I looked for a crystal among 10 single layers with an electron affinity of 3.597 eV, within 0.060 eV, calculating the electron affinity for one candidate at a time with PBE in GPAW 26.7.0 with local orbitals. Each candidate's band gap was already available from earlier calculations. I list them here.

```json
[
  {"candidate": "Sb2Se3", "band gap (eV)": 0.8},
  {"candidate": "GaAuBr4", "band gap (eV)": 0.8},
  {"candidate": "Si2AsP", "band gap (eV)": 1.9},
  {"candidate": "PbS", "band gap (eV)": 1.5},
  {"candidate": "CaBr2", "band gap (eV)": 5.0},
  {"candidate": "WMoTe2Se2", "band gap (eV)": 1.2},
  {"candidate": "GeTe", "band gap (eV)": 0.9},
  {"candidate": "GeSe", "band gap (eV)": 1.2},
  {"candidate": "WTeSe", "band gap (eV)": 1.2},
  {"candidate": "GeS", "band gap (eV)": 1.8}
]
```

To choose among the candidates, I relied on earlier results for single layers: in these, the electron affinity is mostly smaller where the band gap is larger.

The first candidate is GeS, whose electron affinity comes out as 3.341 eV.

To raise the result, I turned to WMoTe2Se2, which has a smaller band gap of 1.2 eV. Its result is 3.590 eV.

The search therefore ends here, with this crystal as the one sought.